Ba5In4Te4S7 (Imm2): matching a target minimum direct gap by varying the biaxial strain in the (001) plane

We searched for the biaxial strain in the (001) plane that gave Ba5In4Te4S7 (Imm2) a minimum direct gap of 0.99 eV, within 0.02 eV. The calculations used PBEsol in VASP. The available settings were -1, 0, +1 and +2 %. No others could be used.

At 0 %, the first run gave 1.21 eV. This was too high. With one run only, the direction was unknown. A run at -1 % gave 1.34 eV. The linear estimate from the last two runs was about +1.7 %. The nearest setting we could use was +2 %. There the value was 0.98 eV. This was within the tolerance. The search stopped.